Search of crystals that contain antimony for a set value of elastic constant C33

An elastic constant C33 of 95.2 GPa, to within 4.0 GPa, is sought among 11 crystals that contain antimony. Each candidate in turn is calculated with PET-OMAD-S in UPET.

The table below gives the mean nearest-neighbour distance of each candidate, taken from earlier calculations.

```
candidate,mean nearest-neighbour distance (Å)
Al6SbAs4P (R3),2.441
Re3Sb2S3 (P-62m),2.467
Mg3Sb2 (P-3m1),2.872
Bi3Sb2Te5 (R-3m),3.148
In6SbAs2P3 (P-4m2),2.596
AlIn5Sb4P2 (P3m1),2.648
Ca6Sb3Br2Cl (P31m),2.924
KMgSb (P4/nmm),3.134
Zr4Sb4C (I4/mmm),2.631
In3CuSb2Se2 (P-4m2),2.629
VBi2SbO8 (I-4),1.913
```

In earlier results for crystals that contain antimony, a lower elastic constant C33 was mostly found where the mean nearest-neighbour distance was larger. This relation, limited to crystals that contain antimony, is used to select candidates.

The first calculation, for Zr4Sb4C, yields 125.0 GPa. This is too high, so the next candidate has a larger mean nearest-neighbour distance: Mg3Sb2, with 2.872 Å. It gives 75.1 GPa. On a straight line through the two latest results, the target corresponds to a mean nearest-neighbour distance of about 2.775 Å. Among the remaining candidates AlIn5Sb4P2 is nearest, with 2.648 Å. Its value is 93.7 GPa. Being within the tolerance, this crystal satisfies the search, and no further candidates are examined.